## Looking through films with (11-20) faces for a given surface energy

The task here is to find, among 12 films with (11-20) faces, a crystal whose surface energy is 1.317 J/m² within 0.050 J/m². Each candidate is calculated in turn with r2SCAN in the unnamed code.

We begin from the mean nearest-neighbour distance of the candidates, taken from earlier calculations and given in the table that follows.

```
candidate	crystal structure	film	mean nearest-neighbour distance (Å)
NiS(11-20)	R3m	14.1 Å	2.21
MgHfIn2O6(11-20)	P-3m1	5.2 Å	2.05
CsCd4As3(11-20)	R-3m	4.5 Å	2.73
SiC2(11-20)	P3m1	5.9 Å	1.61
Al5SbAs3P(11-20)	R3m	8.1 Å	2.43
CuScO2(11-20)	R-3m	4.8 Å	1.87
Al2In2CoAu(11-20)	R-3m	8.4 Å	2.48
AlGa2InSb4(11-20)	R3m	4.4 Å	2.63
In2CO(11-20)	P3m1	3.7 Å	2.09
LaAlO3(11-20)	R-3c	8.0 Å	1.96
CoAgO2(11-20)	R-3m	8.5 Å	1.91
ZnHgTeSe(11-20)	P3m1	6.4 Å	2.54
```

To guide the choice, we rely on earlier results for films with (11-20) faces: in these, a larger mean nearest-neighbour distance is mostly found together with a lower surface energy.

Our first calculation is for In2CO(11-20), and the result is 0.888 J/m².

The result lies below the target, and we therefore turn to a crystal with a smaller mean nearest-neighbour distance: CuScO2(11-20), whose mean nearest-neighbour distance is 1.87 Å. It gives 1.312 J/m².

The result agrees with the target within the tolerance, so the search ends with this crystal.